## A screen of sheets that contain lead for a desired energy above the bulk

The aim is to identify, among 10 sheets that contain lead, one with an energy above the bulk of 0.21 J/m² within 0.01 J/m², and to this end the candidates are calculated one at a time with PBE+D3(BJ) in GPAW 26.7.0. For each of the candidates, the mean nearest-neighbour distance is known from previous calculations, as summarised in the table that follows.

```
candidate            form  mean nearest-neighbour distance (Å)
TiPbCl6      single layer                                 2.42
TaPbPCl          3 layers                                 2.54
PbO              2 layers                                 2.24
ZnPbSe2          2 layers                                 2.59
K2Pb3C3O9F2      2 layers                                 1.71
ZrPbS2F2     single layer                                 2.42
CdPbI4           2 layers                                 3.06
SnPbBr6      single layer                                 2.69
TiPbBr6          4 layers                                 2.58
Sn3PbO4      single layer                                 2.21
```

The choice of candidates is guided by earlier results for sheets that contain lead, in which the energy above the bulk is mostly lower where the mean nearest-neighbour distance is larger. Starting with ZrPbS2F2, the calculation gives an energy above the bulk of 0.69 J/m². The result lies above the target, so the next candidate should have a larger mean nearest-neighbour distance. This is CdPbI4, whose mean nearest-neighbour distance is 3.06 Å, and it yields 0.21 J/m². It follows that this is the crystal being looked for, found after two runs.